I search for the biaxial strain in the (010) plane that gives AuPtSn8 (C222) an in-plane stress of 1.1 GPa (tolerance 0.2 GPa), calculating with PBE in VASP. The settings available to me are -2.4, -1.2, +1.2 and +2.4 %, and no others.

I start at +2.4 %, which gives 2.3 GPa.

The value so far is too high. Since more stretching needs more tensile stress, I moved to +1.2 %, which gives 1.2 GPa. +1.2 % meets the target: 1.2 GPa, after two runs.